Target: a mean nearest-neighbour distance of 2.168 Å for ZrWC (P3m1), within 0.002 Å. Calculations with PBE in GPAW 26.7.0 search over biaxial strain in the (11-20) plane. Only the settings -2.25, -1.5, -0.75 and 0 % are available for runs.

Starting at 0 % gives 2.195 Å.

It is known that stretching a crystal usually moves its atoms apart. With the current value too high, the next setting is -1.5 %, giving 2.169 Å.

That meets the target of 2.168 Å within tolerance. The search stops here, after two runs.